The objective was a volume per atom of 11.833 Å³, within 0.800 Å³, from one of 16 crystals of three elements. Candidates were calculated one after another in GPAW 26.7.0 with PBE.

For all candidates, the mean atomic mass was available beforehand, as listed below.

```
candidate,structure,mean atomic mass (u)
HfTaV4,R-3m,93.9
ZrHfO4,I4_1/a,55.6
MgIrAs2,R3m,91.6
HfGeTe4,Cmc2_1,126.9
TiCrC2,Fd-3m,31.0
Pd2SiGe,Pmc2_1,78.4
Fe3Mo3Sn2,P-6m2,86.6
ZrNiSn,P-62m,89.5
ZrHfS4,P-4m2,66.3
HfCo6Ge6,P6/mmm,74.5
HfSi7C8,Pm,29.4
HfMoSi,P3m1,100.8
Li3AsTe4,I-42m,75.8
TiWSi4,Amm2,57.3
LuInSn,Imma,136.2
NiPt2Si6,P-3m1,68.6
```

The candidates were ordered using a trend found in earlier results for crystals of three elements: those with a higher mean atomic mass mostly had a larger volume per atom.

1. A first calculation for Li3AsTe4 returned 31.067 Å³.
2. The value was above the target. HfSi7C8 followed, with a lower mean atomic mass of 29.4 u, and yielded 11.242 Å³.

This crystal fulfilled the target, 11.833 Å³, and the search ended after two runs.